For GaInSe2 (single layer), we searched for the share of Ga replaced by Al at which the lattice parameter a equals 3.92 Å to within 0.01 Å, using SevenNet-0 as implemented in SevenNet. Only the settings 0, 33.3, 66.7 and 100 % are accessible in these calculations.

We started at 0 %, which gives 3.95 Å.

Because the first run was made at an extreme setting and its value came out too high, the search can move in one direction only. With 66.7 %, the result is 3.92 Å.

With this, the target of 3.92 Å is met within the tolerance, and the search is finished after two runs.